The task is to find which of 13 crystals of space group P-3m1 has a minimum direct gap of 8.249 eV, within 0.200 eV. The minimum direct gap is calculated for one candidate at a time, with HSE06 in VASP 6.6.1. The structures used here come from an earlier relaxation with PBEsol. The mean atomic mass needs no calculation here. The known values are listed below.

```json
[
  {"candidate": "Sr2TiSnS6", "mean atomic mass (u)": 53},
  {"candidate": "SrCd2P2", "mean atomic mass (u)": 75},
  {"candidate": "Sc2AlN3", "mean atomic mass (u)": 26},
  {"candidate": "ScF3", "mean atomic mass (u)": 25},
  {"candidate": "Na2AlGaO4", "mean atomic mass (u)": 26},
  {"candidate": "AlIn2N3", "mean atomic mass (u)": 50},
  {"candidate": "BaCaLi2Sb2", "mean atomic mass (u)": 72},
  {"candidate": "Sc2GaN3", "mean atomic mass (u)": 34},
  {"candidate": "Mg2GeO4", "mean atomic mass (u)": 26},
  {"candidate": "ScGaN2", "mean atomic mass (u)": 36},
  {"candidate": "Y2AlN3", "mean atomic mass (u)": 41},
  {"candidate": "BaAg2S2", "mean atomic mass (u)": 83},
  {"candidate": "Li2InRhO4", "mean atomic mass (u)": 37}
]
```

Earlier results cover crystals of space group P-3m1. In them, a smaller minimum direct gap usually accompanies a higher mean atomic mass. That trend guides which candidate comes next.

1. First candidate: AlIn2N3. The calculation gives 2.375 eV.
2. The result is below the target. So a crystal with a lower mean atomic mass comes next: Sc2AlN3, at 26 u. It yields 3.091 eV.
3. The value falls short. A lower mean atomic mass should help. ScF3 has 25 u and gives 8.276 eV.

This is the crystal sought. The search is complete.